For Ba2ZrTiO6 (P4/mmm), the question is which strain along [001] under uniaxial stress gives a uniaxial stress of -2.8 GPa, to within 0.6 GPa. It is answered with PBEsol calculations in VASP. The choice of setting is confined to -2, -1, +1 and +2 %.

A first run at +1 % yields 2.6 GPa.
Because more stretching needs more tensile stress, a value that is too high points towards -1 %. That setting yields -2.9 GPa.
That is close enough to -2.8 GPa, and the search finishes here.